A search over share of N replaced by C for a target lattice parameter a in ZrN (rock salt)

At which share of N replaced by C does ZrN (rock salt) reach a lattice parameter a of 4.62 Å, within 0.01 Å? We determine this by PBE calculations with the unnamed code. Keep in mind that calculations are possible at 0, 25, 50, 75 and 100 % and at no other settings.

At 75 %, the first calculation gives 4.68 Å. This is too high, and one point alone does not tell us which way to move. The second run, at 25 %, gives 4.62 Å. The target is reached within the tolerance after two runs, and the search is complete.